## Matching a chosen elastic constant C44 among crystals of space group I-4m2: a worked exercise

Problem: which of 12 crystals of space group I-4m2 has an elastic constant C44 of 45.4 GPa, within 2.0 GPa? We calculate the elastic constant C44 one candidate at a time, with PBE in VASP. Earlier calculations provide one number per candidate, the mean nearest-neighbour distance. The table shows them.

\begin{tabular}{lr}
\hline
candidate & mean nearest-neighbour distance (Å) \\
\hline
HfTiSiGeO8 & 1.7583 \\
In5AsP4 & 2.5937 \\
Ti3Pt3SiGe2 & 2.5707 \\
GaIn2Sb3 & 2.7941 \\
Zn4BeSe5 & 2.4215 \\
LaNbSi2O8 & 1.7556 \\
AlIn2As3 & 2.5861 \\
GeSnO4 & 1.9455 \\
Al2TlP3 & 2.4303 \\
AlIn2P3 & 2.4865 \\
ZrFePdSi2 & 2.4608 \\
AlIn2N3 & 2.0562 \\
\hline
\end{tabular}

Earlier results for crystals of space group I-4m2 show a trend. Those with a larger mean nearest-neighbour distance mostly have a lower elastic constant C44. We use this to guide the choice.

Step 1: calculate HfTiSiGeO8. The result is 95.2 GPa. The last result lies above the target. We pick AlIn2P3, since its mean nearest-neighbour distance of 2.4865 Å is larger. Its result is 46.3 GPa. The tolerance is met. We have found the crystal after two runs.